## Finding the shear strain between [1-100] and [11-20] at which ZrHfO4 (P-3m1) reaches a set mean nearest-neighbour distance

For ZrHfO4 (P-3m1), find the shear strain between [1-100] and [11-20] at which the mean nearest-neighbour distance comes to 2.077 Å within 0.002 Å. Each run is a calculation with PET-OMat-S+D3(BJ) in UPET. The setting must be one of 0, +2.25, +4.5 and +6.75 %, as no other runs are possible.

A first calculation at 0 % yields 2.109 Å. At the outermost setting the value was already too high. The remaining settings therefore all lie on one side, and +2.25 % comes next, giving 2.098 Å. A straight line through the last two runs reaches the target at about +6.5 %. The nearest available setting is +6.75 %, which gives 2.076 Å. Since this lies within the tolerance of the target value, no further runs are needed.